Sought: a crystal, out of 9 crystals that contain titanium, whose density is within 0.40 g/cm³ of 6.34 g/cm³. Method: r2SCAN. Program: VASP. One candidate per run. Candidates and their known mean atomic mass:

| candidate | mean atomic mass (u) |
|---|---|
| TiAl2Co3 (P4/mmm) | 46.44 |
| Ti3V3C2N4 (C2/m) | 31.37 |
| Na2TiWO6 (P4/mmm) | 37.37 |
| Ti3GeO8 (Pm) | 28.69 |
| Ba3Ti2PbO9 (Cmmm) | 57.26 |
| Ti2W5 (Fmmm) | 144.99 |
| TiMn2 (P6_3/mmc) | 52.58 |
| LuScTi2O7 (C2) | 38.88 |
| TiW2 (Fmmm) | 138.52 |

Earlier results for crystals that contain titanium show that those with a higher mean atomic mass mostly have a higher density. This guides the choice of candidates.

The search begins with Ba3Ti2PbO9, for which the calculated density is 6.92 g/cm³.

Too high. Moving to a lower mean atomic mass, TiMn2 (52.58 u) is calculated next and gives 7.09 g/cm³.

The rule fails for TiMn2, whose result is further from the target. The mean atomic mass is not all that counts. Since the result exceeds the target, the search turns to TiAl2Co3, whose mean atomic mass is lower, at 46.44 u. Its result is 6.44 g/cm³.

With a deviation from 6.34 g/cm³ inside the tolerance, this crystal is the one sought.